The target is a density of 9.01 g/cm³ for Zr3HfN4 (Cmmm), with a tolerance of 0.02 g/cm³. We vary the biaxial strain in the (010) plane and calculate each setting with PBE in Quantum ESPRESSO 7.5. Only the settings -1.6, -0.8, 0, +0.8 and +1.6 % can be computed, and the search is restricted to these values.

At 0 %, the first calculation gives 8.77 g/cm³. The result so far is too low, and stretching a crystal usually lowers its density. On that basis the search continues with -1.6 %, which returns 9.00 g/cm³. At -1.6 % we obtain 9.00 g/cm³, close enough to 9.01 g/cm³. That ends the search after two runs.